Selecting from crystals that contain silicon by mean nearest-neighbour distance

Among 11 crystals that contain silicon, a crystal with a mean nearest-neighbour distance of 2.35 Å, within 0.03 Å, is sought. Candidates are calculated one after another with PBE, using SIESTA 5.4.2.

For all candidates, the mean atomic mass is available beforehand, as listed below.

| candidate | structure | mean atomic mass (u) |
|---|---|---|
| NiSi | P6_3/mmc | 43.39 |
| Zr3NiSi4 | Pm | 55.59 |
| Ti2Si3Ge | Aem2 | 42.10 |
| Ni3IrSi8 | R-3m | 49.41 |
| SiCO4 | F-43m | 17.35 |
| Si2N2O | Cmc2_1 | 20.04 |
| Si5GeP8 | Pm | 32.92 |
| Si11GeSn2C2 | Cm | 40.19 |
| Al2Ga2SiO8 | Cm | 26.88 |
| VNiSi4 | R-3m | 37.00 |
| LaNi2Si2 | I4/mmm | 62.49 |

Earlier results show a trend for crystals that contain silicon: those with a higher mean atomic mass mostly have a larger mean nearest-neighbour distance. Candidates are chosen with this in mind.

The first calculation concerns Si5GeP8. Its mean nearest-neighbour distance comes out at 2.27 Å. The result lies below the target. Moving to a higher mean atomic mass, the next candidate is VNiSi4 (37.00 u), which gives 2.37 Å. The result matches the target of 2.35 Å within the tolerance, so this crystal is the one sought, found after two runs.